The pressure at which the volume per atom of ZrHf2SiSe8 (Amm2) reaches 24.95 Å³, within 0.06 Å³, is sought by calculations with PET-MAD-S 1.6+D3(BJ) in UPET. Calculations can be carried out at 0, 0.5, 1 and 1.5 GPa and at no other settings.

At 1.5 GPa, a value of 24.17 Å³ is obtained in the first run.

The value obtained so far is too low. Since pressure lowers the volume per atom, 1 GPa was run next, and 24.52 Å³ was obtained.

From a straight line through the two most recent results, the target is expected near 0.39 GPa. At 0.5 GPa, the closest available setting, 24.92 Å³ is obtained.

The result is close enough to 24.95 Å³, so the search is ended. In total, three runs were made.